### Finding a crystal with a target minimum direct gap among crystals of space group R3 that contain oxygen

Using Quantum ESPRESSO 7.5 at the PBEsol level, I search 15 crystals of space group R3 that contain oxygen for a minimum direct gap of 4.36 eV, with a tolerance of 0.10 eV, calculating one candidate at a time.

The table gives the formation energy of every candidate, as obtained in earlier calculations.

```
candidate   formation energy (eV/atom)
Li2TiMoO6                        -2.46
Ga2InBiO6                        -1.62
ZnCdGeSnO6                       -1.54
LiTa2CuO6                        -2.42
NaLiMoSnO6                       -1.92
ScGaIn2O6                        -2.20
Na2ZrMoO6                        -2.45
LiTa2AuO6                        -2.23
ScAlO3                           -3.30
LiTa2AgO6                        -2.40
KV2HO6                           -2.03
Sc3BiO6                          -2.99
Y2ScGaO6                         -3.13
MgZn2O3                          -1.88
V2AgHO6                          -1.67
```

For crystals of space group R3 that contain oxygen, earlier results indicate that the minimum direct gap is mostly smaller where the formation energy is higher. This guides my choice.

1. A first calculation for LiTa2AuO6 yields 1.69 eV.
2. With the result below the target, I move to ScAlO3, whose formation energy of -3.30 eV/atom is lower. The calculation gives 4.57 eV.
3. A straight line through the last two results puts the target at a formation energy of about -3.22 eV/atom. Of the remaining candidates, Y2ScGaO6 (-3.13 eV/atom) comes closest and gives 4.34 eV.

I therefore take this crystal as the one I was looking for, since its result meets the target within the tolerance. In total I made three runs.